### ZrTi2SnO8 (I-4): finding the strain along [001] under uniaxial stress that gives a chosen uniaxial stress

For ZrTi2SnO8 (I-4), the uniaxial stress depends on the strain along [001] under uniaxial stress. Runs with rigid-ion Morse in LAMMPS are used to find where it equals −5.5 GPa, within 0.5 GPa. Calculations can be run only at the settings -2.4, -1.2, +1.2 and +2.4 %.

Starting at −1.2 %, we obtain −2.5 GPa.
The current value is too high. Since more stretching needs more tensile stress, the setting should move accordingly. The next run uses −2.4 %. Its value is −5.3 GPa.
This meets the target of −5.5 GPa within the tolerance. The search stops after two runs.